## A search of films that contain silicon for a prescribed ionisation energy

The question considered here is which of 13 films that contain silicon has an ionisation energy of 5.765 eV, within 0.200 eV. The ionisation energy is calculated for one candidate at a time with PBE0@PBE in GPAW. Before these calculations, the structures were relaxed with a different method, PBE. Previous calculations have established the band gap of all candidates. The values are collected in the table that follows.

| candidate | crystal structure | film | band gap (eV) |
|---|---|---|---|
| SiO2(100) | P4_2/mnm | 10.6 Å | 7.27 |
| Si2CN4(100) | Aea2 | 5.5 Å | 5.68 |
| SiSe2(110) | I-42d | 10.0 Å | 3.67 |
| SnSiO4(010) | Cmmm | 6.5 Å | 3.91 |
| SiC3(11-20) | R3m | 5.7 Å | 1.91 |
| Si5S2O8(0001) | – | 9 Å, S at the surface | 4.90 |
| ZrSiO4(110) | I4_1/amd | 9.4 Å | 7.04 |
| Y2Si2O7(110) | C2/m | 10.8 Å | 6.63 |
| SiGe5(100) | I-4m2 | 4.0 Å, H-capped | 3.28 |
| SiGe(110) | zinc blende | 15.9 Å, H-capped | 2.17 |
| Si2N2O(010) | Cmc2_1 | 8.3 Å | 5.15 |
| Si3N4(0001) | P6_3/m | 5.9 Å | 4.38 |
| HfSiO4(110) | I4_1/amd | 4.7 Å | 6.45 |

For films that contain silicon, previous results indicate that the ionisation energy is mostly higher where the band gap is larger. The choice of the next candidate is based on this trend.

The first candidate is SiO2(100), for which the ionisation energy comes out as 10.377 eV. Being too high, this result points to a crystal with a smaller band gap. The choice falls on SiGe(110) (2.17 eV), which yields 5.172 eV. Drawing a straight line through the last two points, one expects the target at a band gap of roughly 2.75 eV. SiGe5(100), with 3.28 eV, lies nearest to this and yields 5.718 eV. This crystal is the one sought, and the search concludes after three runs.